At which share of Sn replaced by Sb does SnO (P4/nmm) have a lattice parameter a of 3.8562 Å? A deviation of up to 0.0020 Å is accepted. The search uses vdW-DF-cx calculations run in SIESTA 5.4.2. The set of accessible settings is limited to 0, 6.25, 12.5 and 25 %.

The first setting is 25 %. It yields 3.8423 Å. Step one took the extreme setting. The value came out too low. This leaves settings on a single side. 12.5 % is chosen next. The result is 3.8552 Å. The target of 3.8562 Å is met within the tolerance. The search stops here.